To find a crystal with an effective electron mass of 0.322 mₑ, within 0.040 mₑ, among 14 crystals of four elements, the candidates are calculated successively with PBE in CP2K. The candidates, together with their band gaps from earlier calculations, are listed below.

```json
[
  {"candidate": "SrMoGeO6", "structure": "P312", "band gap (eV)": 1.859},
  {"candidate": "HfSi2SnO8", "structure": "P3", "band gap (eV)": 3.401},
  {"candidate": "Si2GeSn3O12", "structure": "P1", "band gap (eV)": 2.378},
  {"candidate": "HfGePbO6", "structure": "P2", "band gap (eV)": 2.034},
  {"candidate": "Li4SiGeTe6", "structure": "Cm", "band gap (eV)": 0.757},
  {"candidate": "ZrTiSn2O6", "structure": "Pmm2", "band gap (eV)": 1.601},
  {"candidate": "ZrWN2O2", "structure": "Pc", "band gap (eV)": 1.071},
  {"candidate": "Ga2Tl2Te3S", "structure": "Cmcm", "band gap (eV)": 0.542},
  {"candidate": "Zn6Te4SeS", "structure": "P3", "band gap (eV)": 0.661},
  {"candidate": "YAlGa2N4", "structure": "Pm", "band gap (eV)": 1.630},
  {"candidate": "Mg2Zn5CdSe8", "structure": "R3m", "band gap (eV)": 0.926},
  {"candidate": "TaAl2PO8", "structure": "P2", "band gap (eV)": 3.433},
  {"candidate": "Bi2Sb2Te5Se", "structure": "Pm", "band gap (eV)": 0.388},
  {"candidate": "La2SnPbO6", "structure": "R-3", "band gap (eV)": 2.555}
]
```

For crystals of four elements, earlier results suggest that a larger band gap usually accompanies a larger effective electron mass, and the candidates are chosen with this in mind. For Bi2Sb2Te5Se, the first candidate, the calculation yields 0.116 mₑ. Being too low, this value points to a crystal with a larger band gap. Mg2Zn5CdSe8, with 0.926 eV, is calculated next and gives 0.100 mₑ. The result for Mg2Zn5CdSe8 has moved away from the target, contrary to the rule of thumb, which indicates that the band gap is not the only factor involved. The search nonetheless continues. To raise the result, the search moves to a larger band gap, selecting ZrTiSn2O6 (1.601 eV). The value obtained is 0.334 mₑ. Accordingly, this is the crystal that was looked for, and no further candidates need be examined.